Here the task is to find which biaxial strain in the (100) plane gives Si5Ge3C4 (Pm) an in-plane stress of −3.8 GPa, within 0.5 GPa, and PBE calculations in GPAW do the work. We're limited here, because the only settings available for a run are -2.4, -1.2, +1.2 and +2.4 %.

Our opening run at −2.4 % yields −4.8 GPa.

The value so far is too low, and since more stretching needs more tensile stress, the next setting to try is −1.2 %, which gives −2.2 GPa. What we end up with is a target, −3.8 GPa, caught between −2.4 % and −1.2 %, two adjacent settings whose results both miss it by more than the tolerance. Of the two, −2.4 % comes closer, giving −4.8 GPa, and a linear estimate between them places the target at about −1.9 %.